We ask at which biaxial strain in the (0001) plane the mean nearest-neighbour distance of CdS (wurtzite) reaches 2.5139 Å, within 0.0007 Å, and answer this with calculations using Stillinger-Weber in LAMMPS. Runs are available at -0.75, 0, +0.75 and +1.5 % and at no other settings.

A first run at 0 % returns 2.5266 Å. The search now has a value that is too high. Because stretching a crystal usually moves its atoms apart, it turns to -0.75 %, and this run produces 2.5138 Å. With this result inside the tolerance, the search concludes. An interpolation between the runs locates exactly 2.5139 Å near -0.744 %.